There are 11 crystals that contain indium to choose from. We want one with a volume per atom of 28.1 Å³, give or take 0.8 Å³. We calculate one candidate at a time with SevenNet-0 in SevenNet.

Below is the known mean atomic mass for each candidate.

```
candidate              mean atomic mass (u)
AlGaInN3 (P3m1)                       42.26
GaIn3Te2Se2 (C2)                     103.42
Ga3InSb2As2 (Cmm2)                    89.67
AlGaIn2Sb4 (P3m1)                    101.67
YInN2 (Imm2)                          57.94
Ba3In2Sb4 (C2/m)                     125.41
InSb (CsCl type)                     118.29
AlInHg (half-Heusler)                114.13
InCuIr4O8 (F-43m)                     76.80
ZnIn6SiN8 (P3m1)                      55.90
GaInN2 (C2/m)                         53.14
```

Earlier results for crystals that contain indium show a trend. Those with a higher mean atomic mass mostly have a larger volume per atom. I used this to choose the next candidate. We start with Ba3In2Sb4. The result is 37.1 Å³. Since the result is too high, we look for a lower mean atomic mass. AlGaIn2Sb4 has 101.67 u. Its result is 33.3 Å³. Fitting a straight line to the last two results, we expect the target at a mean atomic mass of about 69.18 u. The best match left is InCuIr4O8, with 76.80 u. This gives 12.4 Å³. The last two results give a linear estimate of about 95.48 u for the mean atomic mass. Among those left, Ga3InSb2As2 is nearest, at 89.67 u. It gives 28.3 Å³. This is within the tolerance. So this crystal is the one, found after four runs.